This search goes through 10 crystals of space group Imma looking for a density of 6.4 g/cm³ within 0.2 g/cm³. The density of each candidate comes from a separate PET-MAD-S 1.6 calculation in UPET 0.3.1.

Each candidate's mean atomic mass is available from the outset and is listed below.

<table>
<tr><th>candidate</th><th>mean atomic mass (u)</th></tr>
<tr><td>Si2Ge</td><td>43</td></tr>
<tr><td>PtSnSe4</td><td>105</td></tr>
<tr><td>PtSnTe4</td><td>137</td></tr>
<tr><td>ZrAlCu</td><td>61</td></tr>
<tr><td>HfTiSe4</td><td>90</td></tr>
<tr><td>PtSnS4</td><td>74</td></tr>
<tr><td>MgCuHg</td><td>96</td></tr>
<tr><td>Mg2TiO4</td><td>23</td></tr>
<tr><td>MgH2</td><td>9</td></tr>
<tr><td>Si4Sn</td><td>46</td></tr>
</table>

The search draws on a trend seen in earlier results for crystals of space group Imma: a higher mean atomic mass mostly comes with a higher density.

To begin, we calculate PtSnS4 and obtain 5.5 g/cm³.

The result is below the target. Next is HfTiSe4, whose mean atomic mass is higher at 90 u, and it comes out at 6.3 g/cm³.

That meets the target: HfTiSe4 gives 6.3 g/cm³. The search took two runs.